## Target band gap in crystals with the rutile structure

Goal: find one of 9 crystals with the rutile structure with a band gap of 4.6 eV, within 0.2 eV. Candidates are calculated one by one with HSE03 in VASP 6.6.1. The structures used here come from an earlier relaxation with PBEsol.

Candidates and their known mean atomic mass:

| candidate | mean atomic mass (u) |
|---|---|
| FeF2 | 31.28 |
| HgH2 | 67.54 |
| ZnF2 | 34.46 |
| WO2 | 71.95 |
| MgF2 | 20.77 |
| PbH2 | 69.74 |
| NiF2 | 32.23 |
| HfO2 | 70.16 |
| CoF2 | 32.31 |

Earlier results for crystals with the rutile structure show that those with a higher mean atomic mass mostly have a smaller band gap. This guides the choice. We start with HgH2. It gives 2.3 eV. This is too low. So a crystal with a lower mean atomic mass is next: CoF2, with 32.31 u. It gives 4.5 eV. This is the one that was looked for. The search stops after two runs.